Search over thickness of a film with (010) faces for LaAu (Cmcm): the density of states near the Fermi level should come to 0.86 states/eV per atom within 0.01 states/eV per atom. Calculations: PBEsol, VASP 6.6.1. The available settings are 5.7, 11.4, 17 and 22.7 Å, and no runs can be made at other values.

Initial setting 11.4 Å gives 1.02 states/eV per atom. Above target. To find the direction, a second run at 22.7 Å: 0.87 states/eV per atom. This meets the target within the tolerance, and no further runs are needed.